You vary the pressure for KLiNb2O6 (R32) until its band gap comes to 3.99 eV within 0.01 eV. The calculations run in GPAW with HSE06@PBE. A separate PBEsol relaxation fixed the crystal structures before this step. For this task, you pick your runs from 0, 3, 6 and 12 GPa and from nothing else.

At 0 GPa, the first calculation yields 3.80 eV. Since the first run sits at an end of the available range and falls short of the target, the search continues on the one side that is left. The next run uses 6 GPa and gives 3.92 eV. The last two runs, joined by a straight line, suggest about 9.5 GPa. The closest available choice is 12 GPa, and it yields 3.99 eV. The value is within the tolerance, and the search ends after three runs.

Here are all the runs so far, listed in the order in which they were done.

<table>
<tr><th>pressure (GPa)</th><th>band gap (eV)</th></tr>
<tr><td>0</td><td>3.80</td></tr>
<tr><td>6</td><td>3.92</td></tr>
<tr><td>12</td><td>3.99</td></tr>
</table>